### Selection of a crystal with a given band gap from crystals of three elements

Using VASP and G0W0@PBEsol, the band gap is calculated for candidates from a set of 10 crystals of three elements, one at a time, until a value within 0.20 eV of 3.02 eV is found. The crystal structures were relaxed beforehand with PBEsol. The mean atomic mass of each candidate is already known and is listed below.

```
candidate     structure  mean atomic mass (u)
SrBi2O6           P-31m                    67
FePI             Pmn2_1                    71
TeSO6               R-3                    32
Ga2Si2O7           C2/m                    28
Ga3SbP2           I-4m2                    65
ScGaN2             P3m1                    36
Li2HCl             R-3m                    13
HfNiGe     half-Heusler                   103
ZrSiC2           P6_3mc                    36
TiPtSi     half-Heusler                    90
```

Among crystals of three elements, a higher mean atomic mass has mostly gone with a smaller band gap in earlier results. The next candidate is chosen on this basis.

1. Run 1, Ga2Si2O7: 6.03 eV.
2. To lower the result, FePI is chosen, whose mean atomic mass is higher (71 u). Its value is 0.40 eV.
3. To raise the result, ScGaN2 is chosen, whose mean atomic mass is lower (36 u). Its value is 3.13 eV.

This is the crystal that was looked for. No further candidates are examined.